The aim is a surface energy of 1.035 J/m² (within 0.080 J/m²) among 9 films with (11-20) faces. PBE calculations in VASP treat one candidate at a time.

From earlier calculations, the mean nearest-neighbour distance of every candidate is already known and is given in the following table.

| candidate | crystal structure | film | mean nearest-neighbour distance (Å) |
|---|---|---|---|
| MgZnSeS(11-20) | R3m | 6.0 Å | 2.377 |
| CoPdO2(11-20) | R-3m | 4.3 Å | 1.879 |
| Mg4TeSe3(11-20) | R3m | 4.3 Å | 2.541 |
| MgCdSeS(11-20) | P3m1 | 6.3 Å | 2.487 |
| MgIn2N2(11-20) | R-3m | 10.0 Å | 2.172 |
| HgCdTe2(11-20) | R3m | 7.0 Å | 2.822 |
| CoAg(11-20) | R-3m | 4.1 Å | 2.500 |
| MgB2(11-20) | P6/mmm | 6.2 Å | 1.898 |
| SiC(11-20) | P3m1 | 4.6 Å | 1.687 |

The choice of candidates relies on a trend from earlier results for films with (11-20) faces: a larger mean nearest-neighbour distance mostly goes with a lower surface energy. First in line is HgCdTe2(11-20), with a surface energy of 0.172 J/m². Next is MgCdSeS(11-20), whose mean nearest-neighbour distance of 2.487 Å is smaller. Its result is 0.370 J/m². A smaller mean nearest-neighbour distance is needed, and MgZnSeS(11-20) (2.377 Å) is calculated next, returning 0.391 J/m². Since the value is too low, MgIn2N2(11-20) is tried next, having a smaller mean nearest-neighbour distance of 2.172 Å. It yields 1.053 J/m². This identifies the crystal sought, which concludes the search.